## Finding the strain along [11-20] under uniaxial stress that gives Ti4AlN3 (P6_3/mmc) the wanted volume per atom

I want to find the strain along [11-20] under uniaxial stress at which the volume per atom of Ti4AlN3 (P6_3/mmc) reaches 11.37 Å³, within 0.02 Å³, using PET-MAD-S 1.6 calculations in UPET 0.3.1. Runs are possible at -2.4, -1.2, 0, +1.2 and +2.4 % and at no other setting.

First setting tried: 0 %. Result: 11.29 Å³.

Result is too low. From physics, stretching a crystal usually gives it more volume. Next I ran +1.2 %, and it gave 11.37 Å³.

Good enough: the result is within tolerance, and I made two runs in total.